The question is which of 11 crystals that contain palladium has a mean nearest-neighbour distance of 1.9166 Å, within 0.0200 Å. The mean nearest-neighbour distance is calculated with PBE in GPAW, one candidate at a time. Known values of mean atomic mass for the candidates are as follows.

```
candidate    structure  mean atomic mass (u)
Ga6AgPd         P4/mmm                  79.1
AuPdSnBi          P3m1                 157.8
CoPdGe2           P2_1                  77.7
AuPd            P4/mmm                 151.7
TiPdSi2         P2_1/m                  52.6
PdBi         NiAs type                 157.7
CoPd         CsCl type                  82.7
PdPtF8              C2                  45.3
BaPd2P2         I4/mmm                  82.4
Co3Pd3Si2Ge        P-6                  69.4
FePd              R-3m                  81.1
```

Earlier results for crystals that contain palladium show that those with a higher mean atomic mass mostly have a larger mean nearest-neighbour distance, and this guides the choice of candidates.

The first candidate is CoPd, with a mean nearest-neighbour distance of 2.6014 Å.

The value is too high, which points to a lower mean atomic mass. The next candidate, PdPtF8 at 45.3 u, gives 1.9247 Å.

This crystal is the one sought, which ends the search after two runs.